**Finding the biaxial strain in the (001) plane at which La2Sb (I4/mmm) attains a chosen volume per atom**

The aim here is to find at which biaxial strain in the (001) plane the volume per atom of La2Sb (I4/mmm) comes to 33.5 Å³, within 0.1 Å³. I answer this with PBEsol calculations in SIESTA. Calculations can be carried out only at the following settings: 0, +1.2, +2.4 and +3.6 %.

I began at +1.2 % and obtained 32.5 Å³. It is known that stretching a crystal usually gives it more volume. As my value so far was too low, I moved to +2.4 %, where the calculation gave 33.0 Å³. From a linear estimate through the last two points, the target should lie at roughly +3.6 %. I chose +3.6 % as the nearest available setting, which gave 33.5 Å³. This is close enough to 33.5 Å³ to fall within the tolerance, so no further runs were needed.